Calculations in the unnamed plane-wave code with r2SCAN+D3(BJ)-ATM are used here. They should find the strain along [010] under uniaxial stress at which Ba2ZrTiO6 (P4/mmm) reaches a band gap of 2.62 eV, within 0.01 eV. The choice of settings is fixed. Calculations can be done at 0, +1, +2 and +3 %, and at no other values.

Run one is at 0 %. It yields 2.71 eV. At the end of the range, the first run gave a value that is too high. That leaves settings on one side only. Next is +1 %, which gives 2.66 eV. A straight line through the last two runs reaches the target near +1.8 %. The closest available setting is +2 %. It gives 2.62 eV. Close enough. The target of 2.62 eV is reached, and the search ends after three runs.

All runs so far appear in the next table. They are given in the order in which they were made.

```
strain (%)  band gap (eV)
0                    2.71
1                    2.66
2                    2.62
```